**Identifying, among crystals that contain iridium, a crystal with the required quasiparticle mass enhancement**

To identify, among 8 crystals that contain iridium, a crystal with a quasiparticle mass enhancement of 2.105 to within 0.010, PBEsol+DMFT calculations in w2dynamics are carried out for one candidate after another. The calculations start from structures that had been relaxed with r2SCAN. The DMFT results are for the paramagnetic state at 600 K.

Previous calculations provide the maximum lasting d-shell moment for all of the candidates. These values are given below.

```
candidate,structure,max. lasting moment of a d shell (μB)
TiIrO3,R3c,0.66
PtIrWMo,Pmmm,0.12
Al2CoIr,Heusler,0.25
TiAl5Ir,P4/mmm,0.17
RhIrMo6,Pm-3,0.15
Ga4CoIr3,Im-3m,0.41
HfTiIr6,Fm-3m,0.04
Ga4NiIr3,Im-3m,0.10
```

The choice is guided by earlier results for crystals that contain iridium, in which the quasiparticle mass enhancement is mostly larger where the maximum lasting d-shell moment is larger.

Starting with TiAl5Ir, one obtains a quasiparticle mass enhancement of 1.118. The value lies below the target, and TiIrO3, whose maximum lasting d-shell moment of 0.66 μB is larger, is tried next. The result is 2.109. The result agrees with the target of 2.105 to within the tolerance, so this crystal is the one required.